**Finding the strain along [001] under uniaxial stress at which Y2Pd2Pb (P4/mbm) reaches a chosen volume per atom**

For Y2Pd2Pb (P4/mbm), the question is what strain along [001] under uniaxial stress gives a volume per atom of 21.866 Å³, within 0.005 Å³. Runs at different settings were calculated in VASP with PBEsol. It should be kept in mind that runs are possible only at -0.5, 0, +0.5 and +1 %.

The value at 0 %, the first setting tried, is 21.791 Å³.

The current result is too low. From physics it is known that stretching a crystal usually gives it more volume. Following this, the next run used +1 % and gave 21.863 Å³. This is within the tolerance of the target, so the search ends here.